# Locating a target electron affinity among films that contain selenium

Among 11 films that contain selenium, the search is for one with an electron affinity of 3.98 eV within 0.05 eV, using LDA calculations in GPAW 26.7.0, one candidate at a time.

For each candidate, the band gap is already known from earlier calculations:

```
candidate	crystal structure	film	band gap (eV)
Sb4Te5Se(110)	C2/m	7.1 Å	0.4
Cd2TeSe(11-20)	P3m1	4.4 Å	2.1
K2Se(111)	antifluorite	8.6 Å	2.0
CdPbTeSe(11-20)	R3m	8.5 Å	0.8
Pb2TeSe(11-20)	R-3m	4.4 Å	1.1
Zn2TeSe(11-20)	P3m1	4.1 Å	2.7
CdHgSeS(11-20)	R3m	8.4 Å	1.0
Cd2SeS(100)	Pmn2_1	6.2 Å	1.8
Zn5Be15Se2S18(11-20)	–	9 Å, Se at the surface	2.3
Li2Bi2Se3S(100)	Imm2	8.4 Å	0.6
Sc2GeTe2Se2(100)	Imm2	5.6 Å	0.5
```

For films that contain selenium, earlier results point to a link: a larger band gap usually comes with a smaller electron affinity. The search uses this as a guide. The search opens with Sb4Te5Se(110), which gives 4.50 eV. This is too high, so a crystal with a larger band gap is next: CdPbTeSe(11-20), with 0.8 eV. It gives 4.11 eV. A straight line through the last two results puts the target at a band gap of about 0.9 eV. Of those left, CdHgSeS(11-20) comes nearest (1.0 eV), and it gives 4.78 eV. This does not follow the rule of thumb: CdHgSeS(11-20) lies further from the target than before, so more than the band gap is involved. The search continues. Since the result is above the target, the next candidate has a larger band gap. The choice is Cd2SeS(100) (1.8 eV), which gives 4.32 eV. The last two results, joined by a straight line, point to a band gap near 2.4 eV. Next is Zn5Be15Se2S18(11-20), whose band gap of 2.3 eV is closest, and it gives 3.99 eV. That value lies close enough to 3.98 eV, and this crystal ends the search after five runs.